To find a net spin moment per atom of 1.82 μB, within 0.05 μB, among 12 crystals of space group Cmmm that contain palladium, we evaluate the candidates one at a time with PBEsol in VASP.

Earlier calculations give the density of states near the Fermi level of each candidate, as the table below lists.

| candidate | DOS within 0.2 eV of the Fermi level (states/eV per atom) |
|---|---|
| Fe4Co5Pd | 0.96 |
| Fe2PdPt | 0.65 |
| Fe2CoPd | 0.74 |
| Ni3Pd | 1.64 |
| Co3Pd | 1.18 |
| MnFePdPt | 0.98 |
| Mn2FePd3 | 0.92 |
| MnPd7 | 1.55 |
| Ni5Pd2Pt | 1.59 |
| Fe2Ni2PdPt3 | 0.91 |
| Co2NiPd | 1.14 |
| MnPd5 | 1.15 |

Among crystals of space group Cmmm that contain palladium, a higher density of states near the Fermi level mostly goes with a smaller net spin moment per atom, as earlier results show. The search uses this to pick candidates.

The search starts with Fe4Co5Pd, whose net spin moment per atom comes out at 1.93 μB. Too high, so we pick a crystal with a higher density of states near the Fermi level. The choice is MnFePdPt, at 0.98 states/eV per atom, which gives 1.80 μB. The search therefore ends with this crystal, after two runs.